For Th2CeO6 (Immm), the uniaxial stress is to reach -1.5 GPa, within 0.3 GPa. The strain along [001] under uniaxial stress needed for this is found with MACE-MPA-0 calculations in MACE. Values can be obtained at -1.6, -0.8, +0.8 and +1.6 %, but not in between.

The first setting is +0.8 %. It gives 1.5 GPa.

So far the value is too high. It is known that more stretching needs more tensile stress. The search therefore moves to -0.8 %, which gives -1.5 GPa.

That is within the tolerance, so no further run is needed.